Goal of this workflow: a band gap of 0.642 eV (within 0.004 eV) for AlGa6As5P2 (Cm), reached by adjusting the strain along [100] under uniaxial stress. Each run is a PBE calculation in ABINIT 10.8.3. The set of settings that can be run is fixed to -1, -0.5, 0, +0.5 and +1 %.

The first run, at 0 %, gives 0.700 eV. We are above the target, but one run does not give us a slope. At -0.5 %, the next run gives 0.728 eV. The last two results, joined by a straight line, point to about +1.04 %. Running at the nearest available setting, +1 %, gives 0.642 eV. That is close enough to 0.642 eV, and the search ends after three runs.